# Finding the pressure at which GeTe (R3m) attains a chosen entropy at 298 K

Using PBEsol in VASP, I searched for the pressure at which the calculated entropy at 298 K of GeTe (R3m) equals 43.1 J/(K·mol of atoms) to within 0.2 J/(K·mol of atoms). Calculations can be carried out only at the following settings: 0, 1.5, 3 and 4.5 GPa.

The first run, at 0 GPa, gave 44.5 J/(K·mol of atoms). Starting from an extreme setting gave a value that was too high. With every remaining setting on one side, 1.5 GPa was tried next, and the result was 43.6 J/(K·mol of atoms). The last two runs, joined by a straight line, point to about 2.3 GPa. At 3 GPa, the closest available setting, I obtained 42.8 J/(K·mol of atoms). Neither 1.5 GPa nor 3 GPa brought the result within the tolerance, although these adjacent settings bracket the target of 43.1 J/(K·mol of atoms). The best of the two is 3 GPa, at 42.8 J/(K·mol of atoms). By linear interpolation, the target would be met at approximately 2.4 GPa.